# Finding the thickness of a film with (001) faces that gives MgO (rock salt) a chosen minimum direct gap

This search looks for the thickness of a film with (001) faces at which the minimum direct gap of MgO (rock salt) equals 3.472 eV, to within 0.020 eV. All runs are done with PBEsol in FLEUR. Relaxation of the structures was done earlier, using r2SCAN. Only 4.2, 6.3, 8.4 and 10.5 Å are possible as settings for the runs.

Starting at 10.5 Å, the calculation gives 3.789 eV. An end setting was tried first, and the value it gave lies above the target. The remaining candidates are therefore all on one side. 8.4 Å is next and yields 3.731 eV. The direction was right, but the step was too short. Going further to 6.3 Å gives 3.631 eV. The last step went the right way but not far enough. The next run, further on at 4.2 Å, gives 3.486 eV. That meets the target within the tolerance, so the search finishes with four runs.